Which of 12 crystals of four elements has a maximum zone-centre phonon frequency without LO shift of 871.5 cm⁻¹, within 30.0 cm⁻¹? To find out, the maximum zone-centre phonon frequency without LO shift is calculated with PET-OMAD-S in UPET for one candidate at a time.

Values of the volume per atom, known from earlier calculations, are available for all candidates and are gathered below.

```
candidate	volume per atom (Å³)
AlIn3As3P (Pm)	26.050
TaSi3Ge2C2 (Cm)	14.170
GaIn2Te2Se (P3m1)	26.080
Ga3InSbAs3 (Cm)	25.506
Ti3WSi2Ge2 (Pmm2)	14.961
Sr2BIN2 (R-3m)	22.658
Sn2Pb6TeSe7 (Pm)	28.545
Zn2Cd3Se2S3 (Cm)	23.584
Sc3Ga3WO12 (R3)	10.779
AlGa2In3Sb6 (C222)	31.585
NaLiLa2Se4 (P4/mmm)	26.777
ZrPtSn2Se8 (C2/m)	24.882
```

Among crystals of four elements, a larger volume per atom has mostly gone together with a lower maximum zone-centre phonon frequency without LO shift in earlier results, and the search makes use of this. Calculated first, Ga3InSbAs3 has a maximum zone-centre phonon frequency without LO shift of 253.2 cm⁻¹. Below the target as it is, this result calls for a crystal with a smaller volume per atom. The choice falls on Ti3WSi2Ge2, with 14.961 Å³, which gives 405.8 cm⁻¹. This is too low, so a crystal with a smaller volume per atom comes next: Sc3Ga3WO12, with 10.779 Å³. It gives 852.2 cm⁻¹. Here the target of 871.5 cm⁻¹ is met, and the crystal in question has been found after three runs.